Question: at which pressure does the effective hole mass of HgI (I4/mmm) reach 0.388 mₑ, within 0.010 mₑ? Calculations with vdW-DF-cx in VASP 6.6.1 answer it. Before these calculations, the structures were relaxed with r2SCAN+D3(BJ). Only the following settings are available: 0, 1, 2 and 3 GPa.

The search begins at 3 GPa, with a result of 0.350 mₑ. A value that is too low at an end setting leaves one direction open. The search takes that direction. 2 GPa gives 0.389 mₑ. The tolerance is met. The search stops here. By interpolation, the value would be exactly 0.388 mₑ at about 2.03 GPa.